# Finding the strain along [100] under uniaxial stress at which Ga3AlN4 (Pmc2_1) reaches a target volume per atom

This search varies the strain along [100] under uniaxial stress for Ga3AlN4 (Pmc2_1) until its volume per atom comes within 0.02 Å³ of 11.29 Å³. Each run uses PBE in VASP. Runs are possible only at -3, -1.5, 0, +1.5 and +3 %.

Starting at +1.5 %, the calculation returns 11.57 Å³. The current result is too high. It is known that stretching a crystal usually gives it more volume. This points to -1.5 %, which gives 11.38 Å³. By a straight line through the two latest runs, the target falls at about -2.9 %. The closest setting, -3 %, yields 11.28 Å³. This meets the target of 11.29 Å³ within the tolerance, and the search stops.